Selecting among crystals of space group R3 by lattice parameter a

Calculations with the unnamed code at the r2SCAN+rVV10 level are applied to 12 crystals of space group R3, one at a time, to find a crystal whose lattice parameter a is 5.28 Å within 0.06 Å. The following table records the mean atomic mass, already known for every candidate.

<table>
<tr><th>candidate</th><th>mean atomic mass (u)</th></tr>
<tr><td>TiZn2SnO6</td><td>39</td></tr>
<tr><td>Co3Si4Ge</td><td>45</td></tr>
<tr><td>MgZnGe2O6</td><td>33</td></tr>
<tr><td>TiZn2GeO6</td><td>35</td></tr>
<tr><td>LaScFeBiO6</td><td>54</td></tr>
<tr><td>AlGa2InO6</td><td>38</td></tr>
<tr><td>GaAsP2Se6</td><td>68</td></tr>
<tr><td>Co3NiSi4</td><td>43</td></tr>
<tr><td>AlGa5As6</td><td>69</td></tr>
<tr><td>TiZn2PbO6</td><td>48</td></tr>
<tr><td>ScTi2BiO6</td><td>45</td></tr>
<tr><td>NaLiTaNbO6</td><td>40</td></tr>
</table>

Earlier results for crystals of space group R3 point to a common trend: where the mean atomic mass is higher, the lattice parameter a is mostly larger as well. This relation guided the choice of candidates. The first candidate is TiZn2GeO6, whose lattice parameter a comes out as 5.04 Å. As the result falls short of the target, the search turns to a crystal with a higher mean atomic mass, namely TiZn2SnO6 (39 u), and obtains 5.18 Å. A straight line through the last two results puts the target at a mean atomic mass of about 42 u. Of the remaining candidates, Co3NiSi4 comes nearest with 43 u, and it gives 6.20 Å. Too high a result leads next to NaLiTaNbO6, whose mean atomic mass of 40 u is lower, and the calculation gives 5.32 Å. This value matches the target of 5.28 Å within the tolerance, so this crystal is the one sought.